Going through films with (11-20) faces to match an ionisation energy

Here we have 10 films with (11-20) faces, and we want the one whose ionisation energy is 7.99 eV, give or take 0.10 eV. The ionisation energy of each candidate gets calculated with RPBE in VASP, one after the other. Before any of these calculations, the crystal structures had been relaxed with PBE, which is another method. So we start from what earlier calculations give for the band gap of each candidate:

```
candidate,crystal structure,film,band gap (eV)
AlInAsP(11-20),P3m1,10.3 Å,1.3
GeSn2C(11-20),R3m,7.9 Å,0.2
Pb2TeSe(11-20),R-3m,9.0 Å,1.1
SiGe2Pb(11-20),R3m,4.2 Å,0.4
SiGe2C(11-20),P3m1,7.2 Å,0.2
PbAs2O6(11-20),P-31m,7.5 Å,2.9
Cd2TeSe(11-20),P3m1,9.1 Å,1.6
Rb2SnF6(11-20),P-3m1,9.3 Å,5.0
GaAs(11-20),wurtzite,10.1 Å,1.2
SrCaBr4(11-20),R-3m,10.4 Å,3.9
```

Earlier results for films with (11-20) faces show that those with a larger band gap mostly have a higher ionisation energy, so we use that to choose. We start with Pb2TeSe(11-20), whose ionisation energy comes out as 4.71 eV. Below the target. Next is Rb2SnF6(11-20), whose band gap is larger at 5.0 eV, giving 8.01 eV. That matches 7.99 eV, so the search ends here after two runs.